We want the strain along [001] under uniaxial stress at which PtMo (Pmma) has a maximum zone-centre phonon frequency without LO shift of 227 cm⁻¹, within 1 cm⁻¹. To find it, runs are made with PBEsol in the unnamed code. Calculations can be run only at the following settings: -1, -0.5, 0, +0.5 and +1 %.

At -1 %, the starting point, the result is 233 cm⁻¹.
With the first setting already at the limit of the range and its result too high, every remaining candidate lies on one side. Next in line is 0 %, with a result of 227 cm⁻¹.
Since this is close enough to 227 cm⁻¹, the search ends at this point.